The aim is to find the share of P replaced by As at which SnP (rock salt) has a density of 6.396 g/cm³, within 0.050 g/cm³. The density is calculated with PBE+D3(BJ) in VASP 6.6.1. Calculations are available only at 0, 25, 50, 75 and 100 %.

We start at 0 %, which gives 5.926 g/cm³. The value from the first run, at the end of the range, is too low. The search therefore continues on the one remaining side with 50 %, which yields 6.396 g/cm³. The result lies within the tolerance, so the search stops here.